This section searches 12 films with (11-20) faces that contain tin for an ionisation energy of 4.793 eV ± 0.030 eV. Calculations use r2SCAN in the unnamed code, one candidate at a time. All structures had been relaxed beforehand using PBEsol.

Earlier calculations give the following band gap for each candidate.

| candidate | crystal structure | film | band gap (eV) |
|---|---|---|---|
| Zr2AuIrSn2(11-20) | R3m | 4.5 Å | 0.3 |
| Sn(11-20) | R-3 | 12.7 Å, H-capped | 0.3 |
| SiGeSn(11-20) | P3m1 | 8.3 Å, H-capped | 1.3 |
| Si2Ge3Sn(11-20) | P3m1 | 4.0 Å, H-capped | 2.3 |
| CdSnSb2(11-20) | R3m | 9.3 Å | 0.2 |
| Ge2Sn(11-20) | P3m1 | 8.5 Å, H-capped | 1.0 |
| Ge3Sn(11-20) | P3m1 | 8.3 Å, H-capped | 1.4 |
| SiGe2Sn(11-20) | P3m1 | 6.2 Å, H-capped | 2.1 |
| SiGeSn2(11-20) | R3m | 4.2 Å, H-capped | 1.9 |
| GeSn3C2(11-20) | P3m1 | 7.5 Å | 0.4 |
| Si3GeSnC3(11-20) | R3m | 6.7 Å | 0.4 |
| Si3GeSn2C4(11-20) | R3m | 3.4 Å | 0.9 |

For films with (11-20) faces that contain tin, earlier results indicate that the ionisation energy is mostly higher where the band gap is larger. Candidates are selected accordingly.

1. The first candidate is Si2Ge3Sn(11-20). Its ionisation energy is 5.128 eV.
2. Above target. A candidate with a smaller band gap is taken: Ge3Sn(11-20), band gap = 1.4 eV, giving 4.780 eV.

This is the crystal being searched for, and the search ends.